Here the question is which of 10 crystals of space group R3m reaches a maximum zone-centre phonon frequency without LO shift of 414.74 cm⁻¹, give or take 10.00 cm⁻¹. The maximum zone-centre phonon frequency without LO shift is computed for one candidate at a time, with PET-OMat-S in UPET. The table below gives the bulk modulus for each candidate, taken from earlier calculations.

```
candidate     bulk modulus (GPa)
Mg2Zn2HgTe5                36.27
HfAlSiC                   142.25
MgIn3Pt2                   84.09
GaB4PN4                   237.26
Al2Ga3Bi2Sb3               40.06
Al2In3As3P2                58.48
Al3In2Bi5                  33.69
Mg4Hg4Se3S5                47.90
Al4CdAs4Se                 61.74
Si3Sn5                     45.85
```

Among crystals of space group R3m, a higher bulk modulus has mostly gone with a higher maximum zone-centre phonon frequency without LO shift in earlier results. This guides which candidate to try next.

Starting with GaB4PN4, we obtain 1184.37 cm⁻¹.

Since the result is above the target, the next candidate should have a lower bulk modulus. We choose Al2In3As3P2 (58.48 GPa), which gives 409.99 cm⁻¹.

That is within the tolerance, so the search ends with this crystal.